I search for the biaxial strain in the (100) plane at which the mean nearest-neighbour distance of CsKIBr (P4mm) comes to 3.439 Å, accepting a deviation of 0.002 Å. Each run is a PBEsol calculation in VASP. For the calculations, I am limited to -2, -1, 0, +1 and +2 %.

I start at +2 %, which gives 3.404 Å. I began with the setting at the end of the range. The value there is too low, so the remaining candidates all lie on one side, and I continue with 0 %, which gives 3.415 Å. The result improved but is not there yet, so I continue in the same direction to -1 %, finding 3.425 Å. From the last two points, a straight line gives roughly -2.4 %. The closest setting I can use is -2 %, and it gives 3.440 Å. With this I have met the target of 3.439 Å after four runs.